Tuning ScH2 (fluorite) to a target Fermi velocity by way of the biaxial strain in the (001) plane

For ScH2 (fluorite), the biaxial strain in the (001) plane is varied until the Fermi velocity is 5.602 ×10⁵ m/s within 0.009 ×10⁵ m/s. Each run is a PBEsol calculation in VASP 6.6.1. Runs are possible only at 0, +1, +2 and +3 %.

First run at 0 % gives 5.662 ×10⁵ m/s.
+2 % comes next, because the first run, made at an extreme setting, gave too high a value and left settings on one side only. Result: 5.544 ×10⁵ m/s.
The last two runs give a linear estimate of about +1.0 %. Nearest available: +1 %, with 5.606 ×10⁵ m/s.
This is within the tolerance, so the search ends.